At which biaxial strain in the (001) plane does Hf2P3I3 (Pm) reach a strain normal to the plane of 1.262 %, within 0.100 %? We determine this by PBE+D3(BJ) calculations with GPAW. For this question, only the settings -2, -1, +1 and +2 % are open to us in the runs.

We start at −1 % and obtain 0.622 %. Known from physics: a crystal that is stretched in a plane usually gets thinner across it. With the current value too low, the search moves to −2 % and obtains 1.195 %. The result is within the tolerance, which completes the search. In total we made two runs.